Finding the right biaxial strain in the (001) plane for the in-plane stress of ZnSe (zinc blende)

In this part we want to find the biaxial strain in the (001) plane at which the in-plane stress of ZnSe (zinc blende) reaches -1.25 GPa, within 0.20 GPa. To answer this we ran calculations with PET-OMat-S+D3(BJ) in UPET 0.3.1. Only the settings -2, -1, +1 and +2 % were possible for the runs.

We started at +1 % and got 0.72 GPa. Since more stretching needs more tensile stress and our value was too high, it made sense to try -1 % next. That run gave -0.77 GPa. From a straight line through the last two runs we expect the target at about -1.6 %. The nearest setting is -2 %, giving -1.59 GPa. The target of -1.25 GPa lies between the results for -2 % and -1 %, which are neighbouring settings, but neither result is within the tolerance. The closest one is -2 % with -1.59 GPa. A straight line between the two results would reach the target at about -1.6 %.